This search determines the share of Ga replaced by In that brings the density of AlGa (Pm) to 4.74 g/cm³, within 0.03 g/cm³. Calculations use PET-OMat-S and are performed in UPET 0.3.1. Runs are available only at the following settings: 0, 25, 50 and 75 %.

Run 1, at 50 %: 4.90 g/cm³. This is above the target. One run does not show in which direction to move, so a second run is made at 25 %. It gives 4.73 g/cm³. This value lies within the tolerance around the target of 4.74 g/cm³, so the search stops here.